The question here is which strain along [100] under uniaxial stress gives SiGe3O8 (C2/m) a volume per atom of 9.194 Å³, within 0.004 Å³. I calculated it with PET-OMat-S+D3(BJ) in UPET 0.3.1. The only settings available for runs are 0, +0.75, +1.5 and +2.25 %.

At 0 % the result is 9.142 Å³.
The result so far is too low. Since stretching a crystal usually gives it more volume, I moved to +0.75 %, which gives 9.167 Å³.
From a linear estimate over the last two runs, the target should be near +1.56 %. The nearest setting I can use is +1.5 %: 9.192 Å³.
The target of 9.194 Å³ is met within the tolerance, and the search stops.